**Searching among crystals that contain selenium for a chosen mean nearest-neighbour distance**

The question here is which of 10 crystals that contain selenium has a mean nearest-neighbour distance of 2.6264 Å, to within 0.0090 Å. I calculated the mean nearest-neighbour distance of the candidates one after another with PET-MAD-S 1.6+D3(BJ), using UPET 0.3.1.

The following table lists the mean atomic mass, already known for every candidate.

```
candidate   structure  mean atomic mass (u)
ZnPbSe2           R3m                107.63
Al4Te2SeS          P3                 59.27
GaInTeSe           Cm                 97.78
SrLi4Se2F2     P4/mmm                 34.59
BiSb3Te5Se         Cm                129.12
WSe2         P6_3/mmc                113.93
Mg3CdSe2S2         Cm                 50.92
ZrHf3Se7S          Cm                100.96
Mo4TeSe2S5         Pm                 69.14
HfSe2            Pa-3                112.14
```

Earlier results for crystals that contain selenium show that those with a higher mean atomic mass mostly have a larger mean nearest-neighbour distance. I used this trend to guide the choice of candidates.

My first calculation was for Al4Te2SeS, giving 2.4983 Å. This is too low, so I turned to a crystal with a higher mean atomic mass: GaInTeSe, whose mean atomic mass is 97.78 u. It gave 2.6097 Å. A linear estimate from the last two results places the target near a mean atomic mass of 103.55 u. The nearest remaining candidate is ZrHf3Se7S, with 100.96 u, which gave 2.6258 Å. This crystal is therefore the one I was looking for.